# Looking through films with (10-10) faces for a given surface energy

This entry records a search among 8 films with (10-10) faces for a surface energy of 2.24 J/m², within 0.08 J/m². I run PBEsol in VASP 6.6.1 for one candidate at a time.

From earlier calculations I already have the mean nearest-neighbour distance for every candidate, listed below.

\begin{tabular}{lrrr}
\hline
candidate & crystal structure & film & mean nearest-neighbour distance (Å) \\
\hline
InP(10-10) & wurtzite & 7.2 Å & 2.493 \\
Sc2CO(10-10) & R-3m & 4.6 Å & 2.071 \\
ZnTe(10-10) & wurtzite & 11.1 Å & 2.582 \\
HfMoP(10-10) & P-62m & 17.8 Å & 2.540 \\
NbN(10-10) & NiAs type & 10.1 Å & 2.167 \\
NiAs(10-10) & NiAs type & 12.5 Å & 2.375 \\
InN(10-10) & wurtzite & 12.3 Å & 2.110 \\
ZrTaN2(10-10) & P-3m1 & 10.4 Å & 2.170 \\
\hline
\end{tabular}

I rely on a trend seen in earlier results for films with (10-10) faces: those with a larger mean nearest-neighbour distance mostly have a lower surface energy.

The first candidate is ZnTe(10-10), and its surface energy comes out as 0.30 J/m².

The result is too low. Next is NbN(10-10), whose mean nearest-neighbour distance is smaller at 2.167 Å, and it gives 2.27 J/m².

That matches the target of 2.24 J/m², so the search ends here after two runs.